# Tuning the lattice parameter a of Al3InAs2P2 (Pmm2) through the pressure

The aim of this part of the work was to locate the pressure for which the lattice parameter a of Al3InAs2P2 (Pmm2) equals 3.9904 Å within a tolerance of 0.0010 Å. The calculations were carried out with PET-OMAD-S in UPET. Since runs are possible only at 0, 0.5, 1 and 1.5 GPa, the answer is restricted to these values.

We began at 0 GPa, where the calculation yields 3.9998 Å.

It is known that pressure usually shortens the lattice parameters. As the current result was too high, this pointed to 0.5 GPa as the next setting, and the run there gave 3.9907 Å. This value lies within the tolerance, so the search was complete after two runs.